Finding the biaxial strain in its plane at which WMoO6 (single layer) reaches a target minimum direct gap

This search varies the biaxial strain in its plane for WMoO6 (single layer) until its minimum direct gap comes within 0.030 eV of 2.974 eV. Each run uses HSE03 in VASP. The crystal structures come from an earlier relaxation with PBEsol. Runs are possible only at -1.5, -0.75, 0, +0.75 and +1.5 %.

The first try uses 0 % and yields 3.141 eV. That is too high. One run does not show which way to go, so a second run follows at -0.75 %. It gives 2.969 eV. This lies within the tolerance, so the search ends after two runs. The runs, interpolated, place exactly 2.974 eV at roughly -0.728 %.